# Setting the mean nearest-neighbour distance of MgZnSeS (R3m) by varying the share of Zn replaced by Cd

We ask at which share of Zn replaced by Cd the mean nearest-neighbour distance of MgZnSeS (R3m) reaches 2.4644 Å, within 0.0040 Å. We answer this with PBEsol calculations in SIESTA 5.4.2. Calculations are available only at 0, 33.3, 66.7 and 100 %.

The initial setting is 0 %. It yields 2.4369 Å.

A value that is too low results from the first, extreme setting. Only the settings on one side stay in play. 33.3 % follows and gives 2.4491 Å.

Fitting a straight line to the last two points gives roughly 75 %. The nearest setting we can use is 66.7 %. It returns 2.4661 Å.

It matches 2.4644 Å within the tolerance. The search ends after three runs.